Finding the biaxial strain in the (0001) plane that gives HgZnTe2 (R3m) a chosen density

Our task is to find the biaxial strain in the (0001) plane that brings the density of HgZnTe2 (R3m) to 6.828 g/cm³, within 0.020 g/cm³. Each trial is a calculation with PET-OMAD-S, run in UPET. The choice is restricted. Runs are possible at -2, -1, 0, +1 and +2 %, and not at values in between.

Our first run is at 0 %. It yields 6.931 g/cm³. Here the result is too high. Since stretching a crystal usually lowers its density, we can tell where to look rather than guess. The next run uses +2 %, and it yields 6.753 g/cm³. The last two runs define a straight line. It meets the target at about +1.2 %, so we take the nearest setting, +1 %. The result is 6.841 g/cm³. This is within the tolerance of the target, so the search ends after three runs.